Among 12 crystals that contain molybdenum, I wanted to find one with a density of 8.3 g/cm³, allowing 0.4 g/cm³. Rather than calculating all of them, I computed the density with PBEsol in the unnamed plane-wave code for one candidate after another.

To guide the search, I use the mean atomic mass, which is known for all candidates and given below.

```
candidate   structure  mean atomic mass (u)
Hf2TiMoSi4       Pmm2                    77
TiMo2B6          R-3m                    34
Ir9Mo           P-6m2                   183
Zr2Ti3MoN6         Cm                    42
TaMoN2            P-6                    76
W3Mo2N5         P-6m2                    81
HfMo2Si2N5        R3m                    50
TaW5Mo2            Pm                   162
ZnMoN2          P-3m1                    47
TaMoSi           Fmmm                   102
Al2Mo          P6/mmm                    50
ZrHf3Mo8          R3m                   116
```

In earlier results for crystals that contain molybdenum, the mean atomic mass and the density have mostly risen together, a higher mean atomic mass going with a higher density. I follow this trend in picking the next candidate.

A first calculation, for ZrHf3Mo8, gives 11.0 g/cm³. The result is above the target. Moving to a lower mean atomic mass, I took W3Mo2N5, at 81 u, which gives 13.5 g/cm³. With W3Mo2N5 the value went the wrong way, against the expected tendency. Clearly the mean atomic mass does not settle the matter alone, and the search goes on. Since the value exceeds the target, the next candidate should have a lower mean atomic mass. I chose TiMo2B6 (34 u) and obtained 6.6 g/cm³. A straight line through the last two results puts the target at a mean atomic mass of about 46 u. Of the remaining candidates, ZnMoN2 comes nearest, at 47 u, and it gives 7.9 g/cm³. With this, I have found the crystal sought. The search took four runs.